Target: a minimum direct gap of 3.175 eV within 0.004 eV for AlCuC2O6 (R-3). Variable: biaxial strain in the (0001) plane. Calculations: HSE03, the unnamed code. Structures: relaxed with PBEsol before these calculations. Only the settings -1.5, -0.75, 0, +0.75 and +1.5 % are available for calculation.

First result, at 0 %, is 3.182 eV. The result exceeds the target. To find the direction, a second run is made at +1.5 %, giving 3.247 eV. The last step went the wrong way, so -1.5 %, on the other side, is next. It gives 3.143 eV. The last two runs, joined by a straight line, put the target near -0.58 %. Run at -0.75 %, the closest available: 3.163 eV. No setting meets the target. The neighbouring settings -0.75 % and 0 % give results on either side of 3.175 eV, but neither lies within the tolerance. The closer is 0 %, with 3.182 eV. Linear interpolation between the two results reaches the target at about -0.28 %.